Question: at which biaxial strain in the (0001) plane does the volume per atom of Si9Ge (R3m) reach 20.70 Å³, within 0.04 Å³? Calculations with PBE in VASP answer it. The set of possible settings is fixed. It consists of -2.25, -1.5, -0.75 and 0 %.

The search begins at −2.25 %, with a result of 19.99 Å³. Because stretching a crystal usually gives it more volume and the current value is too low, the next setting to try is −0.75 %. This yields 20.48 Å³. The last two runs define a straight line. It hits the target near −0.08 %. The run at 0 %, the nearest setting, gives 20.72 Å³. This lies within the tolerance. The search ends.